We want the biaxial strain in the (001) plane at which ZnCdO2 (Cm) has a strain normal to the plane of -3.33 %. A tolerance of 0.30 % is allowed. The runs use PBEsol in VASP 6.6.1. The available settings are -2, -1, +1 and +2 %. No other values can be run.

Starting at +1 % gives -1.56 %.

So far the value is too high. Physics helps here: a crystal that is stretched in a plane usually gets thinner across it. The next run therefore uses +2 % and gives -3.17 %.

The result lies within the tolerance, so the search is over.